The task is to find, among 12 sulfur-doped crystals, one with a gap between filled and empty levels of 2.39 eV within 0.10 eV. Each candidate is calculated in turn with r2SCAN in the unnamed plane-wave code.

From earlier calculations, the candidates have the distances to the site's neighbours shown in the table.

```
candidate    crystal structure                     defect  mean distance to neighbours (Å)
HgP4                    P2_1/c  S-doped, cell of 30 atoms                             2.20
Ga2In5As5P2                R3m  S-doped, cell of 42 atoms                             2.61
SiO2                    P6_322  S-doped, cell of 36 atoms                             2.10
ZnSnP2                   I-42d  S-doped, cell of 32 atoms                             2.52
GaAgSe2                  I-42d  S-doped, cell of 40 atoms                             2.42
CaTiGeO5                  C2/c  S-doped, cell of 32 atoms                             2.10
Ta2O5                     Cmmm  S-doped, cell of 42 atoms                             2.39
Mg2GeO4                 spinel  S-doped, cell of 56 atoms                             2.09
Bi2SiO5                 Cmc2_1  S-doped, cell of 32 atoms                             2.06
Si5GeN8                     Pm  S-doped, cell of 42 atoms                             2.12
MgTi2O5                   Cmcm  S-doped, cell of 48 atoms                             2.37
Pb2BrClF2                 P4mm  S-doped, cell of 24 atoms                             3.10
```

To choose the next candidate, use the trend seen earlier for sulfur-doped crystals: those with a larger distance to the site's neighbours mostly have a smaller gap between filled and empty levels.

The search begins with S-doped SiO2, which gives 4.98 eV. To bring the value down, S-doped Ga2In5As5P2 is taken next, since its distance to the site's neighbours is larger (2.61 Å). The result is 0.00 eV. Drawing a straight line through the last two results gives a distance to the site's neighbours of about 2.37 Å for the target. Next, then, is S-doped MgTi2O5 (2.37 Å), with 2.44 eV. Match found. The search is complete after three runs.